### Finding the biaxial strain in the (001) plane at which Ba2CaWS6 (I4/m) attains a chosen volume per atom

This section concerns the biaxial strain in the (001) plane needed for the volume per atom of Ba2CaWS6 (I4/m) to reach 23.78 Å³, within a tolerance of 0.06 Å³. I ran PBEsol calculations in Quantum ESPRESSO at successive settings. Calculations can be carried out only at the following settings: -3, -2, -1 and 0 %.

I started the search at 0 %, which gave 24.22 Å³.

It is known that stretching a crystal usually gives it more volume. As my value so far was too high, I moved to -1 %, where the calculation gave 23.92 Å³.

I continued in the same direction to -2 %, as the last step had not gone far enough. This yielded 23.62 Å³.

Neither -2 % nor -1 % brought the result within the tolerance, although these adjacent settings bracket the target of 23.78 Å³. The best of the two is -1 %, at 23.92 Å³. By linear interpolation, the target would be met at approximately -1.5 %.